The task: find the biaxial strain in the (001) plane at which Li2Se (antifluorite) has a minimum direct gap of 3.41 eV, to within 0.01 eV. We compute with LDA in GPAW 26.7.0. Only 0, +0.5, +1 and +1.5 % are available as settings for the runs.

The search begins at 0 %, which gives 3.46 eV.

The run at the extreme setting returns a value above the target. This leaves settings on one side only, and the next candidate there is +0.5 %. It yields 3.41 eV.

We accept this result, since it falls within the tolerance around the target 3.41 eV. The search ends after two runs.